## The formation energy of crystals of four elements and the search for a wanted value

Which of 12 crystals of four elements has a formation energy of -1.43 eV/atom, within 0.07 eV/atom? To answer this, PBEsol calculations are run in VASP 6.6.1 on one candidate after another. The following table collects the mean nearest-neighbour distance of every candidate, taken from earlier calculations.

| candidate | mean nearest-neighbour distance (Å) |
|---|---|
| InAuPdSb (P3m1) | 2.7452 |
| ZrTi6C2N5 (Cm) | 2.0926 |
| MnFeNi9Pt (P3m1) | 2.4637 |
| Ag2Au2SnSb (Pmm2) | 2.7641 |
| Al5Ga3As5N3 (Cm) | 2.1450 |
| Al4In2As3P3 (P3m1) | 2.4455 |
| Zr2HfPb3Se9 (P3m1) | 2.6644 |
| CrNiPd2O4 (P2/m) | 1.9482 |
| Cd4TeSeS2 (I-4) | 2.5796 |
| Sr2LaTaO6 (R-3) | 2.1346 |
| ZrTiCN (R3m) | 2.1960 |
| LaCuC2O6 (R-3) | 1.5023 |

The choice was guided by a trend seen in earlier results for crystals of four elements, namely that a larger mean nearest-neighbour distance mostly comes with a higher formation energy.

As a starting point, Ag2Au2SnSb is calculated, giving a formation energy of 0.01 eV/atom.

With the result too high, ZrTiCN is chosen next for its smaller mean nearest-neighbour distance of 2.1960 Å. It gives -1.42 eV/atom.

The result agrees with the target of -1.43 eV/atom within the tolerance, and the search among the crystals ends here.